We determine the strain along a shortest lattice vector under uniaxial stress at which the electron affinity of W2Se3S (single layer) reaches 3.68 eV to within 0.01 eV, using PBE calculations in VASP 6.6.1. The settings considered here are limited to 0, +1, +2 and +3 %.

At +2 %, the first run returns 3.74 eV. With the result too high and only one point available, the trend cannot be inferred, so we also calculate at +1 %, obtaining 3.68 eV. Agreement with 3.68 eV is thus achieved within the tolerance, concluding the search after two runs.